# Searching films with (110) faces for a crystal with the ionisation energy I need

Among 11 films with (110) faces, I looked for one with an ionisation energy of 6.087 eV (within 0.200 eV), calculating the candidates one after another with HSE06 in the unnamed plane-wave code. The table below lists the band gap for each candidate, taken from earlier calculations.

```
candidate      crystal structure    film  band gap (eV)
NbBiO4(110)               Cmc2_1  11.3 Å           3.87
Sr2MgSb2(110)             Cmc2_1   9.2 Å           1.22
In2GeTe(110)               I-42d   9.0 Å           1.30
GaAlSb2(110)               I-42d   4.3 Å           1.78
ZrO2(110)                 P2_1/c  10.9 Å           5.30
GeSn4Te5(110)                 I4  13.9 Å           1.20
AuSbTe(110)                 C2/c  12.6 Å           0.72
Mg2V2O7(110)                C2/m   5.0 Å           4.55
SiO2(110)                 rutile   8.9 Å           5.63
LaTaO4(110)               Cmc2_1   3.8 Å           5.57
TiO2(110)                   Pbcn   7.0 Å           4.56
```

Since earlier results for films with (110) faces show that a larger band gap mostly comes with a higher ionisation energy, that relation is used to decide which candidate to try.

Starting with In2GeTe(110), the calculation gives 4.925 eV. That is too low, so the next candidate should have a band gap that is larger: GaAlSb2(110), with 1.78 eV. It gives 5.382 eV. The result is too low, so a crystal whose band gap is larger comes next. That is NbBiO4(110) (3.87 eV), which gives 7.317 eV. Unfortunately this one ends without a hit. Every result so far, read together with the rule that steered the search, points to a band gap between 1.78 eV and 3.87 eV, and none of the candidates we haven't tried yet lies in that range. For the record, GaAlSb2(110) came closest to 6.087 eV with 5.382 eV.